The task is to find an isotropic strain for ZnSe (zinc blende). At that isotropic strain, the band gap should be 1.34 eV, within 0.03 eV. Calculations with PBE in the unnamed plane-wave code answer this. The settings at which a calculation may be performed are restricted to -1.54, -0.49, 0, +0.87 and +3.34 %.

A first calculation at 0 % gives 1.15 eV. Too low so far. One point cannot show the trend. The next run is at +0.87 %, and it gives 1.05 eV. Draw a straight line through the last two results. It meets the target near −1.65 %. The closest setting is −1.54 %, which gives 1.34 eV. This result is within the tolerance. In total the search used three runs.